Finding a crystal with a given formation energy among crystals that contain hafnium

We look for a crystal with a formation energy of -2.91 eV/atom, allowing 0.10 eV/atom. There are 12 candidates, all crystals that contain hafnium. The calculations use PBEsol in Quantum ESPRESSO, one candidate at a time.

The table below gives the mean nearest-neighbour distance for each candidate. The values come from earlier calculations.

```
candidate      structure  mean nearest-neighbour distance (Å)
Mg2HfTiO6           P4mm                               1.9216
HfTi3WC5             R3m                               2.1714
ZrHf2TiO8          I-42m                               1.9750
HfTi3Si2Ge2           Pm                               2.5347
Hf3TiO8            Pm-3m                               2.1330
HfCuPbO4            I4mm                               2.0678
HfGeO4             P-4m2                               1.9370
Hf2SiGeO8           P3m1                               1.7547
NaHfCuN2           P-4m2                               2.1987
HfTiRu2N2             Pm                               2.0615
HfN          zinc blende                               2.1074
HfWN2              P-3m1                               2.2061
```

Earlier results for crystals that contain hafnium show that a larger mean nearest-neighbour distance mostly goes with a higher formation energy. We use this to choose.

Start with HfCuPbO4. The result is -1.92 eV/atom. Too high. Next is Mg2HfTiO6, whose mean nearest-neighbour distance is smaller (1.9216 Å). The result is -2.88 eV/atom. So this is the crystal we wanted. It meets -2.91 eV/atom.